We look for the strain along [11-20] under uniaxial stress at which InN (wurtzite) has a volume per atom of 15.46 Å³. A result within 0.01 Å³ of this counts as a match. All runs use PBEsol in Quantum ESPRESSO. Before we look for an answer, keep in mind that calculations can only be run at a fixed set of settings, namely 0, +1.2, +2.4 and +3.6 %.

We begin at 0 %. This first run gives 15.40 Å³.

Let us use what we know from physics. The current value is too low, and stretching a crystal usually gives it more volume. That points us toward +2.4 %, and the calculation gives 15.52 Å³.

A straight line through the last two runs reaches the target at about +1.2 %. The nearest setting available is +1.2 %, and it gives 15.46 Å³.

This is within the tolerance, so we stop. In total the search needed three runs.